Among 11 crystals of space group Pmmm, we look for a crystal whose Debye temperature equals 373 K within 4 K. Each candidate is calculated in turn with EAM in LAMMPS.

For every candidate, the mean atomic mass is already known and appears in the following table.

```
candidate  mean atomic mass (u)
CoCu3                     62.39
Ag3Pt                    129.67
Fe3Ni4Pt                  74.67
FeCoPd2                   81.90
CoCu2Pt                   95.28
CoNiPt2                  126.95
Fe2Ni5Pd                  63.95
TiTaW6                   166.48
FeCoNi2                   58.04
FeCoPt2                  126.23
FePd3                     93.78
```

In earlier results for crystals of space group Pmmm, the Debye temperature is mostly lower where the mean atomic mass is higher. This guides which candidate we examine next. The search begins with FeCoPd2, which yields 339 K. Since the result is too low, the next candidate has a lower mean atomic mass. For FeCoNi2 (58.04 u), we obtain 408 K. The straight line through the last two results meets the target at a mean atomic mass of about 70.14 u, so Fe3Ni4Pt, with 74.67 u, comes next. It gives 340 K. The last two results place the target at a mean atomic mass of about 66.60 u on a straight line. Nearest among the remaining crystals is Fe2Ni5Pd (63.95 u), which gave 372 K. This crystal meets the requirement, and no further candidates need checking.